### Maximum zone-centre phonon frequency without LO shift among crystals that contain strontium

Which of 8 crystals that contain strontium has a maximum zone-centre phonon frequency without LO shift of 522 cm⁻¹, within 20 cm⁻¹? The maximum zone-centre phonon frequency without LO shift is calculated with PBEsol in VASP 6.6.1, one candidate at a time. Earlier calculations give the volume per atom for every candidate, as shown in the following table.

| candidate | volume per atom (Å³) |
|---|---|
| SrZnCuGe2 (I-4m2) | 18.7 |
| SrSn2P2 (P-3m1) | 26.2 |
| SrCaTi2O6 (P4mm) | 11.7 |
| Sr2OF2 (Cmmm) | 16.7 |
| Sr2N (R-3m) | 28.7 |
| Cs2SrV4O12 (P4/mmm) | 18.3 |
| Sr2ScNbO6 (Pmm2) | 13.2 |
| NaSr2SiI (P4mm) | 42.0 |

Among crystals that contain strontium, a larger volume per atom has mostly gone with a lower maximum zone-centre phonon frequency without LO shift in earlier results, and the search uses this as a guide.

The first candidate is SrCaTi2O6, with a maximum zone-centre phonon frequency without LO shift of 810 cm⁻¹. Being above the target, this calls for a larger volume per atom. SrZnCuGe2, at 18.7 Å³, gives 225 cm⁻¹. A linear estimate from the last two results places the target near a volume per atom of 15.1 Å³. The closest remaining candidate is Sr2OF2, at 16.7 Å³, with 511 cm⁻¹. The crystal matches the target value 522 cm⁻¹ within the tolerance, which ends the search.